Which biaxial strain in the (010) plane gives VW3 (Cmmm) a mean nearest-neighbour distance of 2.687 Å, to within 0.002 Å? AM05 runs in SIESTA settle this. Only the settings 0, +0.8, +1.6 and +2.4 % are available for runs.

At 0 % the first run gives 2.653 Å.

+1.6 % is chosen next, because the value is too low and stretching a crystal usually moves its atoms apart. It gives 2.686 Å. This matches the target of 2.687 Å within the tolerance, so the search ends after two runs.